## Finding the pressure that gives Ni7Si2Ge2 (P3m1) a target density

This workflow looks for the pressure that brings the density of Ni7Si2Ge2 (P3m1) to 7.875 g/cm³, with a tolerance of 0.020 g/cm³. The calculations use MACE-MPA-0 in MACE. Calculations are possible at 0, 3, 6 and 9 GPa. Settings in between these values are not covered.

The first run, at 0 GPa, gives 7.616 g/cm³. The current result is too low. Since pressure raises the density, the next setting is chosen on the side that corrects this, which is 6 GPa. It gives 7.879 g/cm³. With this result inside the tolerance, the workflow stops, having used two runs in total. Interpolating the results gives about 5.91 GPa as the setting where exactly 7.875 g/cm³ would be reached.